# Choice of a crystal with a prescribed elastic constant C11 from crystals of three elements

Which of 14 crystals of three elements comes to an elastic constant C11 of 72 GPa, within 10 GPa? Calculations with MACE-MPA-0 in MACE 0.3.16, made one candidate at a time, answer this.

Earlier calculations give the volume per atom for every candidate, as shown below.

```
candidate,structure,volume per atom (Å³)
Hf3P2S3,P-62m,18.95
HfNbN2,P4/mmm,11.35
BaMgS2,R-3m,25.25
TiNbN2,P4/mmm,10.28
Si8SnC,R3m,19.79
CoRu2W,P4/mmm,13.51
ZrTiN2,P4/mmm,11.13
LiGaSe2,I-42d,24.19
Zr6FeS2,P-62m,18.34
RbOs2Se6,Fd-3m,27.99
MgGa6Ir6,P6/mmm,16.14
MgWO4,I4_1/amd,13.37
AlInPt6,P4/mmm,15.90
Hf4Ni7Ge6,Im-3m,14.51
```

For crystals of three elements, earlier results indicate that the elastic constant C11 is mostly lower where the volume per atom is larger. I chose the candidates accordingly. I began with Zr6FeS2, which gave 196 GPa. With the result too high, a larger volume per atom was called for, and BaMgS2 (25.25 Å³) came next, giving 73 GPa. With this result inside the tolerance, this crystal is the one sought, found after two runs.